Locating a target effective hole mass among crystals that contain silicon

Among 8 crystals that contain silicon, the search is for one with an effective hole mass of 3.06 mₑ within 0.10 mₑ, using rSCAN calculations in VASP 6.6.1, one candidate at a time. Structures used here come from an earlier relaxation with PBE.

For each candidate, the band gap is already known from earlier calculations:

```
candidate        band gap (eV)
ZnSiN2 (Pna2_1)          3.708
Si3Ge5Sn2 (Cm)           0.300
Si2SnC3 (Imm2)           1.414
SnSiO4 (P6_3)            3.480
In2SiO5 (Pnma)           2.643
Al2SiO5 (Pnma)           5.641
Si4GePbN8 (R3m)          1.275
Si2GeSnO8 (Pm)           2.656
```

Among crystals that contain silicon, a larger band gap has mostly gone with a larger effective hole mass in earlier results. The choice of candidates follows this trend. Starting with Si3Ge5Sn2, the calculation gives 0.06 mₑ. Since the result is below the target, the next candidate has a larger band gap. The choice is SnSiO4 (3.480 eV), which gives 3.01 mₑ. That value lies close enough to 3.06 mₑ, and this crystal ends the search after two runs.